Among 9 crystals of space group P-6m2, the search is for a crystal with a degree of spin polarisation near the Fermi level of 26.71 %, allowing 0.90 %. Each candidate's degree of spin polarisation near the Fermi level is computed in turn with LDA in CP2K. The atomic positions and cell shapes come from a prior relaxation at the PBE level. The mean atomic mass is already known for each candidate and is listed in the following table.

| candidate | mean atomic mass (u) |
|---|---|
| Mn6SnBi | 82.16 |
| Cr2SbP | 64.18 |
| Mn2BiSb | 110.15 |
| V3Fe3Sn2 | 69.72 |
| Cr6GaBi | 73.83 |
| Mn6GaBi | 76.04 |
| Sc2MnSiN4 | 28.62 |
| Cr2BiP | 85.99 |
| Cr2AsP | 52.47 |

The choice of candidates is guided by a trend seen in earlier results for crystals of space group P-6m2, in which a higher mean atomic mass is mostly accompanied by a lower degree of spin polarisation near the Fermi level.

1. The search starts with Cr2BiP, which gives 1.22 %.
2. Too low, then. Moving to a lower mean atomic mass leads to Cr2AsP (52.47 u), for which the calculation returns 25.98 %.

With this value close to 26.71 %, the search has found its crystal after two runs.